The task is to find the biaxial strain in the (001) plane at which Si (diamond) has a band gap of 0.330 eV, within 0.020 eV. The calculations are carried out with PBE in VASP 6.6.1. The runs are restricted to -3.6, -2.4, -1.2 and 0 %, and no other settings can be used.

We start at 0 %, which gives 0.615 eV.

At the extreme setting the value is too high. With no setting further out to try, the search has to continue on the opposite side, and -1.2 % is the next candidate. Its result is 0.476 eV.

A linear estimate from the last two runs puts the target at about -2.5 %. The nearest setting we can use is -2.4 %, giving 0.332 eV.

The target of 0.330 eV is met within the tolerance, and the search ends here.